Question: which of 15 crystals of three elements has a minimum direct gap of 1.3 eV, within 0.2 eV? The minimum direct gap is calculated with SOGGA in VASP, one candidate at a time. Table: volume per atom for each candidate, from earlier calculations.

\begin{tabular}{lr}
\hline
candidate & volume per atom (Å³) \\
\hline
RbTaO3 (cubic perovskite) & 13.00 \\
MgTiO3 (R-3) & 10.16 \\
VZn2N3 (Cmc2\_1) & 11.29 \\
LaYO3 (P-6m2) & 20.10 \\
Zn2PN3 (Cmc2\_1) & 10.34 \\
LaScO3 (P-6m2) & 18.19 \\
YTaO4 (P2/c) & 12.03 \\
Cd3Se2S (P3m1) & 26.78 \\
LiTaO3 (cubic perovskite) & 12.11 \\
Sc6AsN5 (P31m) & 15.39 \\
Pb3Te2Se (P-3m1) & 31.16 \\
MgCN2 (R-3m) & 10.78 \\
Zn3Se2S (P3m1) & 21.11 \\
TaZn2N3 (Cmc2\_1) & 12.39 \\
CaCdO2 (P4/nmm) & 13.21 \\
\hline
\end{tabular}

Since earlier results for crystals of three elements mostly pair a larger volume per atom with a smaller minimum direct gap, the search is guided by the volume per atom.

Starting with CaCdO2, the calculation gives 1.6 eV.

The result is above the target. A larger volume per atom is needed, so Sc6AsN5 (15.39 Å³) comes next and gives 1.7 eV.

Sc6AsN5 moved the result away from the target, against the rule of thumb. So volume per atom is not all that counts. The search continues. Since the value is too high, the next candidate has a larger volume per atom: LaYO3, with 20.10 Å³. Result: 2.0 eV.

Against the rule of thumb, the result for LaYO3 lies further from the target. Volume per atom alone does not decide the outcome, and the search goes on. Since the value is too high, the next candidate has a larger volume per atom: Zn3Se2S, with 21.11 Å³. Result: 1.4 eV.

This is the crystal sought, and the search stops here after four runs.